**Which thickness of a film with (11-20) faces gives Mg2Zn2SeS3 (P3m1) the band gap we want**

Goal: find the thickness of a film with (11-20) faces at which the band gap of Mg2Zn2SeS3 (P3m1) is 2.683 eV, give or take 0.040 eV. The calculations are done with optB88-vdW in SIESTA. We relaxed the structures with r2SCAN first and then ran the calculations on them. Only a fixed set of settings is available for runs, namely 3.9, 5.9, 7.9 and 9.9 Å.

At 7.9 Å, the first calculation gives 2.847 eV.

The value is too high, but one run does not show the direction. We try 3.9 Å next and get 3.430 eV.

Wrong direction. We go to the other side instead, at 9.9 Å, and get 2.687 eV.

With that, the result is inside the tolerance and no further runs are needed.